The aim is a minimum optical phonon frequency of 42.92 cm⁻¹ for CaPd5 (P6/mmm), with a tolerance of 0.50 cm⁻¹. The required biaxial strain in the (0001) plane is located by a series of PBEsol calculations in the unnamed plane-wave code. The settings considered here are restricted to -1.6, -0.8, 0, +0.8 and +1.6 %.

An initial run is made at 0 % and results in 51.05 cm⁻¹. The value is too high. To determine which way the setting should be changed, a further run is performed at -0.8 %, which gives 47.97 cm⁻¹. A linear estimate from the last two runs places the target near -2.11 %. The closest setting available is -1.6 %, and it yields 43.18 cm⁻¹. With this value, the target of 42.92 cm⁻¹ is met within the tolerance, so the search was ended after three runs.

For reference, the runs discussed above are collected in the table below in the sequence in which they were carried out.

| strain (%) | min. optical phonon at Γ (cm⁻¹) |
|---|---|
| 0 | 51.05 |
| -0.8 | 47.97 |
| -1.6 | 43.18 |